Which of 12 crystals that contain calcium has a density of 4.46 g/cm³, within 0.10 g/cm³? We calculate the density for one candidate at a time, with PET-OMat-S in UPET. We already know the mean atomic mass for each candidate:

| candidate | mean atomic mass (u) |
|---|---|
| CaPI (Fmmm) | 66.0 |
| Ba2Ca5 (C2/m) | 67.9 |
| CaMgFe4O8 (R3m) | 29.7 |
| CaZnGeSe3 (P-6) | 69.2 |
| CaLi2 (I4/mmm) | 18.0 |
| CaMnBiAs (I4/mmm) | 94.7 |
| CaMn2P2 (P-3m1) | 42.4 |
| CaCoF6 (R-3m) | 26.6 |
| CaV4Cu3O12 (Im-3) | 31.3 |
| CaZrSi2As2 (Imm2) | 56.2 |
| CaMg3H8 (Immm) | 10.1 |
| CaBiCN (R3m) | 68.8 |

Earlier data on crystals that contain calcium show a trend. Those with a higher mean atomic mass mostly also have a higher density. We let this trend guide the search.

1. First we calculate CaMg3H8. We get 1.46 g/cm³.
2. This is too low. So we pick a crystal with a higher mean atomic mass: CaZrSi2As2, with 56.2 u. It gives 4.47 g/cm³.

That matches the target of 4.46 g/cm³, and we stop here after two runs.